CdF2 (fluorite): which volume per atom gives a band gap of 2.93 eV, to within 0.01 eV? Calculations with PBEsol+D3(BJ) in VASP should answer this. The available settings are 12.289, 12.545, 13.035, 13.057 and 13.312 Å³. No runs are possible between or beyond them.

At 12.545 Å³ the result is 3.03 eV. Since the value is too high and one run cannot show the trend, a run at 13.057 Å³ follows. It gives 2.90 eV. Drawing a straight line through the last two points puts the target near 12.939 Å³. The closest setting on offer is 13.035 Å³. Result: 2.93 eV. This is close enough to 2.93 eV, so the search ends here, after three runs.

Each of the runs above appears in the following table, in chronological order.

```
volume per atom (Å³),band gap (eV)
12.545,3.03
13.057,2.90
13.035,2.93
```